**Finding the share of Pd replaced by Co that sets the density of Pd (fcc)**

For Pd (fcc) we seek the share of Pd replaced by Co that brings its density to 9.8 g/cm³, allowing a tolerance of 0.1 g/cm³. The calculations are run with PBE in VASP 6.6.1. The calculations can be carried out only at the following settings: 0, 25, 50, 75 and 100 %.

We begin at 0 % and obtain 11.6 g/cm³. The opening run, at an extreme setting, gave too high a value. That leaves settings on a single side. Next is 50 %, with a result of 10.3 g/cm³. A linear estimate from the last two runs puts the target at roughly 69 %. The nearest setting we can use is 75 %, and there the result is 9.7 g/cm³. This is within the tolerance, so the search stops here.